Selecting the pressure for a given basal-plane product of resistivity and mean free path in MgB2 (P6/mmm)

This section seeks the pressure for which MgB2 (P6/mmm) attains a basal-plane product of resistivity and mean free path of 8.30 ×10⁻¹⁶ Ω m², allowing a deviation of 0.03 ×10⁻¹⁶ Ω m². The basal-plane product of resistivity and mean free path is calculated with r2SCAN using the unnamed plane-wave code. Runs were possible at 0, 5, 10 and 20 GPa only, and the discussion below is confined to these settings.

As a starting point, the calculation at 5 GPa gives 8.49 ×10⁻¹⁶ Ω m². The value lies above the target. To establish the direction of the dependence, the calculation is repeated at 0 GPa, where the result is 8.63 ×10⁻¹⁶ Ω m². A straight line through the last two results reaches the target at about 11.8 GPa. The nearest available setting is 10 GPa, which gives 8.31 ×10⁻¹⁶ Ω m². The result agrees with the target of 8.30 ×10⁻¹⁶ Ω m² to within the tolerance, so no further runs are required.